### Searching crystals that contain oxygen for a given band gap

Among 11 crystals that contain oxygen, one is sought whose band gap is 0.84 eV, within 0.10 eV. Each candidate is calculated in turn, using PBE+U in ABINIT 10.8.3. These calculations start from structures relaxed with PBEsol.

The mean atomic mass is already known for all candidates. It is given in the table below.

| candidate | mean atomic mass (u) |
|---|---|
| SiPbCO (P3m1) | 65.82 |
| Fe2O3 (R-3c) | 31.94 |
| ZnO (rock salt) | 40.69 |
| BaCaTi2O6 (Pm) | 36.91 |
| CdO (rock salt) | 64.20 |
| ZrTiO4 (P-4m2) | 33.85 |
| MgO (rock salt) | 20.15 |
| WO3 (P6/mmm) | 57.96 |
| NiO (rock salt) | 37.35 |
| TiVO4 (Cmmm) | 27.13 |
| EuSiCO (P3m1) | 52.01 |

For crystals that contain oxygen, a higher mean atomic mass mostly goes with a smaller band gap. The search uses this as a guide. EuSiCO is the first candidate. Its band gap is 0.00 eV. This falls short of the target. The next crystal, ZnO, has a lower mean atomic mass of 40.69 u. Its result is 0.91 eV. That matches the target. No further crystal needs to be checked.